Goal: a band gap of 0.77 eV for PbSe (rock salt), within 0.02 eV, by choice of isotropic strain. The runs are done with PBE in the unnamed plane-wave code. The calculations can be set up for the following settings and no others: 0, +0.57, +0.73, +0.93 and +4.95 %.

A first run at 0 % returns 0.43 eV. The first result, taken at an end of the range, was too low. This leaves only one direction open. Running with +0.73 % gives 0.49 eV. A straight line through the last two runs reaches the target at about +4.14 %. The nearest available setting is +4.95 %, which gives 0.76 eV. This meets the target of 0.77 eV within the tolerance, and the search stops.